Searching among crystals that contain tungsten for a wanted formation energy

Among 12 crystals that contain tungsten, one with a formation energy of −0.7765 eV/atom is wanted. Results within 0.0300 eV/atom count as a match. The formation energy comes from PET-OMAD-S calculations in UPET 0.3.1, done for one candidate after another. The mean atomic mass is already known for every candidate. It is listed in the table below.

```
candidate         mean atomic mass (u)
W2Mo3 (C2/m)                     131.1
Al4W5 (P-3m1)                    114.1
W3Mo5 (C2)                       128.9
CuW (P4/mmm)                     123.7
TaW2Mo3N6 (P3m1)                  76.7
NbW2CN2 (P3m1)                    83.4
NbWSi3Ge (Amm2)                   72.3
NbW3 (P4/mmm)                    161.1
Pt3W (I4/mmm)                    192.3
HfTi3WC5 (R3m)                    56.6
TaWB2 (R-3m)                      96.6
W3MoN4 (P-6m2)                    87.9
```

Among crystals that contain tungsten, a higher mean atomic mass mostly goes with a higher formation energy. This is known from earlier results. It helps us choose the next candidate.

The search begins with Al4W5. Its formation energy is 0.1649 eV/atom.

This is too high. The next choice is HfTi3WC5, which has a lower mean atomic mass of 56.6 u. Its result is −0.7639 eV/atom.

The result lies within the tolerance. This crystal is the answer, found after two runs.